Looking through crystals that contain ruthenium for a given density of states near the Fermi level

Which of 10 crystals that contain ruthenium has a density of states near the Fermi level of 0.933 states/eV per atom, within 0.030 states/eV per atom? To find out, the density of states near the Fermi level is calculated with WC in SIESTA for one candidate at a time. These calculations start from structures relaxed with PBEsol, not with the method used for the properties themselves. The table below gives the mean atomic mass of each candidate, which is known beforehand.

| candidate | mean atomic mass (u) |
|---|---|
| CuRu (WC type) | 82.31 |
| AlRu2W (Heusler) | 103.24 |
| FeRu2Sn (Heusler) | 94.17 |
| Hf2NiRu (P4/mmm) | 129.19 |
| RuSbO3 (R3c) | 54.17 |
| InRu2W (Heusler) | 125.20 |
| RuBiO3 (R3c) | 71.61 |
| Nb2CuRu (P4/mmm) | 87.61 |
| Sr2RuSnO6 (I4/m) | 49.10 |
| Ru4Mo (P-6m2) | 100.05 |

Among crystals that contain ruthenium, a higher mean atomic mass mostly goes with a higher density of states near the Fermi level, as earlier results show. This tells us which candidates to try first.

We begin with Sr2RuSnO6, whose density of states near the Fermi level comes out at 0.482 states/eV per atom. We are below the target, so a crystal with a higher mean atomic mass comes next. For FeRu2Sn, with 94.17 u, the value is 0.613 states/eV per atom. Since the value is too low, we choose InRu2W, which has a higher mean atomic mass of 125.20 u. The calculation yields 1.193 states/eV per atom. A linear estimate based on the last two points places the target at a mean atomic mass of roughly 111.29 u. We therefore calculate AlRu2W, whose mean atomic mass of 103.24 u is closest, and obtain 0.981 states/eV per atom. The linear estimate from the last two results is a mean atomic mass of about 98.27 u. Among the remaining crystals, Ru4Mo, with 100.05 u, is nearest, and its value is 0.944 states/eV per atom. Since the result falls within the tolerance, the search ends with this crystal.